This part of the data set records a search for the share of Ag replaced by Na that brings the band gap of CuAgCl2 (P3m1) to 0.95 eV, to within 0.03 eV, using calculations with PBEsol in Quantum ESPRESSO. Runs can be carried out at 0, 33.3, 66.7 and 100 % and at no other settings.

The search begins at 0 %, where the result is 0.31 eV. The search began at one end of the settings, where the result turned out too low. Only one direction was left open after that, and the following run, at 33.3 %, gave 0.56 eV. According to a linear estimate based on the last two runs, the target is reached at about 85 %. The nearest available setting is 100 %, where the result is 0.97 eV. The result falls within the tolerance around the target 0.95 eV, which ended the search after three runs.